**Finding the strain along [001] under uniaxial stress that gives RbNbO3 (Amm2) a chosen maximum zone-centre phonon frequency without LO shift**

We want the maximum zone-centre phonon frequency without LO shift of RbNbO3 (Amm2) to come to 573 cm⁻¹, give or take 4 cm⁻¹, by changing the strain along [001] under uniaxial stress. Each run is a calculation with PBEsol in VASP. Only the following settings are available for runs: -2.4, -1.2, 0, +1.2 and +2.4 %.

We begin at +2.4 % and obtain 631 cm⁻¹. The result at the extreme setting exceeds the target, which leaves settings on a single side. Of these, 0 % is the next to run, and it returns 593 cm⁻¹. A straight line through the last two runs reaches the target at about −1.3 %. The nearest available setting is −1.2 %, which gives 574 cm⁻¹. That is within the tolerance, and the search is complete.